### Screening crystals that contain oxygen for band gap

Among 13 crystals that contain oxygen, one with a band gap of 3.628 eV within 0.100 eV is sought. Candidates are calculated one after another using PBE in Quantum ESPRESSO.

Each candidate's mean nearest-neighbour distance has been determined in earlier calculations. The values are as follows.

```
candidate            mean nearest-neighbour distance (Å)
ZnBe3O4 (Amm2)                                     1.670
RbAg3O2 (P-3m1)                                    2.342
GaInO2 (P6_3/mmc)                                  2.094
Ba2TaRuO6 (P4/mmm)                                 2.166
HfWO4 (P4/mmm)                                     2.156
KTi2BiO6 (Fm-3m)                                   2.123
Ba2MnNiO6 (P4/mmm)                                 2.102
Ti3NbO8 (C222)                                     1.969
Ca2SeSO6 (Pmn2_1)                                  1.782
Sr2NbAuO6 (Fm-3m)                                  2.181
TaAlO4 (Pbcn)                                      1.901
Li2ZnGe2O6 (P2)                                    1.814
Zn3Al2GaTl3O12 (Cm)                                1.988
```

Earlier calculations on crystals that contain oxygen indicate that mean nearest-neighbour distance and band gap mostly move in opposite directions: a larger mean nearest-neighbour distance usually accompanies a smaller band gap. The candidates are chosen accordingly. The first candidate is RbAg3O2, with a band gap of 1.273 eV. A result below the target calls for a crystal with a smaller mean nearest-neighbour distance. The next candidate, GaInO2 (2.094 Å), gives 0.000 eV. For GaInO2, the value departs from the target rather than approaching it. The mean nearest-neighbour distance thus accounts for only part of the variation, and further candidates are needed. As the result falls short of the target, the next candidate has a smaller mean nearest-neighbour distance. This is ZnBe3O4, at 1.670 Å, which gives 3.594 eV. This crystal thus meets the target of 3.628 eV within the tolerance and ends the search after three runs.